Search over biaxial strain in the (001) plane for the target band gap of Rb2S (antifluorite)

This entry tracks a search for the biaxial strain in the (001) plane that brings the band gap of Rb2S (antifluorite) to 1.971 eV, within 0.006 eV, using PBEsol calculations in Quantum ESPRESSO 7.5. Bear in mind that we can only look at -1.6, -0.8, 0, +0.8 and +1.6 %, since those are the settings for which runs can be done here.

At -1.6 %, the starting point, the result is 2.047 eV. The first run sat at one end of the available settings and its value came out too high. That leaves only the settings on one side, so the next run uses -0.8 %, which gives 2.033 eV. The direction was right, but the step fell short. The next run, at 0 %, gives 2.020 eV. The change went the right way but too little. Pushing on to +0.8 % gives 1.989 eV. A straight line through the last two runs reaches the target at about +1.26 %. The nearest available setting is +1.6 %, which gives 1.960 eV. The search ends without a match. Settings +0.8 % and +1.6 % sit next to each other and bracket the target of 1.971 eV, yet both miss it by more than the tolerance. Of the two, +1.6 % comes closest at 1.960 eV, and linear interpolation puts the target at roughly +1.30 %.

The runs described in this entry are summarised below, in the order in which they were run.

\begin{tabular}{lr}
\hline
strain (\%) & band gap (eV) \\
\hline
-1.6 & 2.047 \\
-0.8 & 2.033 \\
0 & 2.020 \\
0.8 & 1.989 \\
1.6 & 1.960 \\
\hline
\end{tabular}